Calculations with PET-OMat-S in UPET 0.3.1 are used to find a biaxial strain in the (11-20) plane for Y2ZnO4 (R3m). At that setting, the density should equal 5.09 g/cm³ within 0.01 g/cm³. The choice of setting is limited. A run can be made at -4.5, -3, -1.5 and 0 % only.

The first run, at 0 %, gives 4.94 g/cm³. The current value is too low. We recall that stretching a crystal usually lowers its density. This points to −1.5 % as the next setting, and the calculation gives 5.02 g/cm³. A straight line through the last two runs reaches the target at about −2.8 %. The nearest available setting is −3 %. It gives 5.09 g/cm³. This is within the tolerance. No further run is needed.